One candidate at a time, the effective electron mass of 15 crystals of three elements is calculated with WC in GPAW 26.7.0 until one lies within 0.020 mₑ of 0.275 mₑ. Listed below is the minimum direct gap of every candidate, as obtained in earlier calculations.

```json
[
  {"candidate": "AlGaO3", "structure": "R3c", "minimum direct gap (eV)": 3.773},
  {"candidate": "CaCo2S4", "structure": "spinel", "minimum direct gap (eV)": 0.872},
  {"candidate": "SiPb6O8", "structure": "F-43m", "minimum direct gap (eV)": 2.302},
  {"candidate": "SnSiO4", "structure": "Cmmm", "minimum direct gap (eV)": 2.138},
  {"candidate": "K2SnCl6", "structure": "Fm-3m", "minimum direct gap (eV)": 2.399},
  {"candidate": "KZnF3", "structure": "cubic perovskite", "minimum direct gap (eV)": 5.516},
  {"candidate": "GaAlSb2", "structure": "P-4m2", "minimum direct gap (eV)": 0.516},
  {"candidate": "SiGeO4", "structure": "P6_3", "minimum direct gap (eV)": 4.277},
  {"candidate": "MgCd2F6", "structure": "P-3m1", "minimum direct gap (eV)": 3.828},
  {"candidate": "MgCd2S3", "structure": "P3m1", "minimum direct gap (eV)": 1.465},
  {"candidate": "GaAlAs2", "structure": "R3m", "minimum direct gap (eV)": 0.781},
  {"candidate": "CsInS2", "structure": "I4/mcm", "minimum direct gap (eV)": 2.102},
  {"candidate": "AlIn3P4", "structure": "P-43m", "minimum direct gap (eV)": 1.180},
  {"candidate": "CaZrO3", "structure": "cubic perovskite", "minimum direct gap (eV)": 3.584},
  {"candidate": "LaScO3", "structure": "P3m1", "minimum direct gap (eV)": 3.762}
]
```

For crystals of three elements, earlier results point to a link: a larger minimum direct gap usually comes with a larger effective electron mass. The search uses this as a guide.

The search opens with K2SnCl6, which gives 0.462 mₑ.

With the result too high, AlIn3P4 is chosen for its smaller minimum direct gap of 1.180 eV. It yields 0.105 mₑ.

According to a straight line through the last two points, a minimum direct gap of about 1.760 eV should meet the target. The closest remaining choice, MgCd2S3 at 1.465 eV, gives 0.160 mₑ.

With the result too low, SnSiO4 is chosen for its larger minimum direct gap of 2.138 eV. It yields 0.272 mₑ.

Its value matches the target of 0.275 mₑ within the tolerance, so the search ends here.